Among 12 crystals that contain tantalum, one was sought whose elastic constant C11 came to 611.15 GPa, to within 10.00 GPa. The candidates were calculated one by one with PBEsol, using the unnamed plane-wave code.

For each candidate, the mean nearest-neighbour distance was available from previous calculations, as the table shows.

| candidate | mean nearest-neighbour distance (Å) |
|---|---|
| TaPd2 (I4/mmm) | 2.7248 |
| TaMo2N3 (R32) | 2.1787 |
| TaAlCoPt (P4mm) | 2.5311 |
| TaIrWMo (F-43m) | 2.7274 |
| TaNb2Ru3 (P4/mmm) | 2.6976 |
| TaRu (P4/mmm) | 2.7287 |
| ZrTaAlC (P6_3mc) | 2.3704 |
| TaAl3Ru2 (P4mm) | 2.5727 |
| ZrTaNb2N4 (P3m1) | 2.1938 |
| TaAl2Ru (I-4m2) | 2.7554 |
| TaB2 (I4_1/amd) | 1.9858 |
| TiTaAl5Mo (P4/mmm) | 2.7529 |

In choosing among the candidates, use was made of earlier results for crystals that contain tantalum: those with a larger mean nearest-neighbour distance had mostly shown a lower elastic constant C11.

1. Starting with TaMo2N3, the calculation gave 639.00 GPa.
2. The result exceeded the target, and a candidate with a larger mean nearest-neighbour distance was chosen, ZrTaAlC at 2.3704 Å. This gave 326.75 GPa.
3. A straight line through the two most recent results met the target at a mean nearest-neighbour distance of about 2.1958 Å. Since ZrTaNb2N4 came nearest with 2.1938 Å, it was taken next and gave 604.38 GPa.

With this, the crystal in question had been found, and the search concluded.